In this exercise we look for the shear strain between [1-100] and [11-20] at which Mo4Te7S (P3m1) has a mean nearest-neighbour distance of 2.674 Å, within 0.001 Å. The calculations are done with rev-vdW-DF2 in VASP 6.6.1. The setting cannot be varied freely here, because results can be obtained at 0, +0.75, +1.5 and +2.25 % and at no other values.

A first calculation at 0 % yields 2.682 Å.

The value from the first run, made at an extreme setting, is too high. Because no setting lies further out on that side, the search must turn toward the others, and the next run, with +1.5 %, gives 2.677 Å.

A linear estimate from the last two points puts the target at roughly +2.40 %, so the next run is at +2.25 %, the nearest setting we can use. It yields 2.674 Å.

The result is within the tolerance of the target, so we stop here, having made three runs.